Goal: find the share of Si replaced by Ge at which the lattice parameter c of YSi2 (P6/mmm) is 3.8750 Å, give or take 0.0007 Å. The calculations are done with PBEsol in GPAW 26.7.0. Runs can only be done at the following settings: 0, 6.25, 12.5 and 25 %.

The first run, at 25 %, gives 3.8715 Å. The first run already used the setting at one end of the range, and the result came out too low. That leaves only the settings on one side, so the next run uses 12.5 %, which gives 3.8717 Å. The last step went the right way but not far enough, so we go further, to 6.25 %. It gives 3.8753 Å. With that, the result is inside the tolerance and no further runs are needed.